Which of 12 films that contain aluminium has a net spin moment per atom of 0.77 μB, to within 0.06 μB? The net spin moment per atom is calculated for one candidate after another with PBE in GPAW. The crystal structures used here had been relaxed beforehand with PBEsol. Listed here is density of states near the Fermi level for the candidates, as found in earlier calculations.

| candidate | crystal structure | film | DOS within 0.2 eV of the Fermi level (states/eV per atom) |
|---|---|---|---|
| Mn2AlAu(110) | Pmmm | 6.7 Å | 0.858 |
| MnAl2FeSn2(001) | P-4m2 | 17.9 Å | 0.630 |
| Al2CoCu(110) | P4/mmm | 4.0 Å | 0.648 |
| MnAlGaCo(110) | – | 8 Å, Ga at the surface | 0.777 |
| Al2CoAg(110) | – | 8 Å, Al at the surface | 0.484 |
| AlFeCo2(110) | Heusler | 4.0 Å | 0.979 |
| Al2CoCu3(11-20) | R-3m | 5.8 Å | 0.672 |
| Al2Co3Cu3(10-10) | R-3m | 4.7 Å | 0.758 |
| TiAlCuIr(110) | – | 8 Å, Ti at the surface | 0.622 |
| AlCo3(111) | Cu3Au type | 8.1 Å | 1.332 |
| Al2Fe3Co5(110) | – | 10 Å, Al at the surface | 0.615 |
| MnAlGe(100) | P4/nmm | 5.8 Å | 0.771 |

In earlier results for films that contain aluminium, density of states near the Fermi level and net spin moment per atom mostly rise together: a higher density of states near the Fermi level goes with a larger net spin moment per atom. This guides the choice.

The first candidate is Al2CoCu(110), with a net spin moment per atom of 0.16 μB. Since the result is too low, Mn2AlAu(110) is chosen next for its higher density of states near the Fermi level of 0.858 states/eV per atom, and it gives 1.74 μB. Next, Al2Co3Cu3(10-10) is chosen, since its density of states near the Fermi level of 0.758 states/eV per atom lies nearest to the 0.729 states/eV per atom given by a straight line through the last two results. It gives 0.45 μB. Joining the last two results by a straight line gives a density of states near the Fermi level of about 0.783 states/eV per atom. MnAlGaCo(110), with 0.777 states/eV per atom, is nearest among those left and yields 0.76 μB. That matches 0.77 μB closely enough, so the search stops after four runs.